For CoSi2 (fluorite), we want the share of Si replaced by Ge that gives a volume per atom of 14.58 Å³ within 0.10 Å³. Calculations with PET-OMat-S in UPET settle this. Runs are possible only at the following settings: 0, 25, 50, 75 and 100 %.

We start at 0 % and obtain 12.81 Å³.

Since the first run already used a setting at the edge of the range and gave too low a value, only one direction is left. The run with 50 % gives 13.97 Å³.

A linear estimate from the last two runs puts the target near 76 %. We run at 75 %, the closest setting available, and get 14.55 Å³.

This result is close enough to 14.58 Å³, so we stop here.